### Control of density in InAg9Sn2 (P-6m2) by biaxial strain in the (0001) plane

In this example, runs with PBEsol in VASP are made at different settings of biaxial strain in the (0001) plane until the density of InAg9Sn2 (P-6m2) lies within 0.030 g/cm³ of 9.548 g/cm³. For this question, the available settings are -1.5, 0, +1.5 and +3 % only.

At 0 %, the starting point, the result is 9.854 g/cm³. The value so far is too high. Since stretching a crystal usually lowers its density, the next setting is +3 %, which gives 9.539 g/cm³. Since this value is within the tolerance, no further run is needed. In total, the search took two runs. Linear interpolation between the runs places the exact value 9.548 g/cm³ at roughly +2.91 %.